At what biaxial strain in the (0001) plane does the band gap of RbLaS2 (R-3m) come to 2.48 eV, within 0.01 eV? Calculations with WC in SIESTA 5.4.2 provide the answer. Only a fixed set of settings could be run, namely -2, -1, 0, +1 and +2 %.

A first run at 0 % resulted in 2.43 eV.

The result lay below the target, and with only one run the direction was unclear. A run at −1 % gave 2.38 eV.

A linear estimate from the last two results puts the target near +1.0 %. I used the closest available setting, +1 %, which gave 2.48 eV.

This is within the tolerance, so the search ended there after three runs.